This search looks for the strain along [010] under uniaxial stress that brings the uniaxial stress of Si3Ge3SnC (Cm) to -0.7 GPa, to within 0.2 GPa, using PBE calculations in SIESTA. Calculations can be performed at -1.5, -0.75, +0.75 and +1.5 % only.

The first run, at +0.75 %, gives 1.0 GPa. The current value is too high. Since more stretching needs more tensile stress, the next run uses -1.5 %, which gives -1.4 GPa. The last two runs define a straight line that meets the target at about -0.84 %. The nearest possible setting, -0.75 %, yields -0.8 GPa. The result matches the target -0.7 GPa within the tolerance, so no further runs are needed.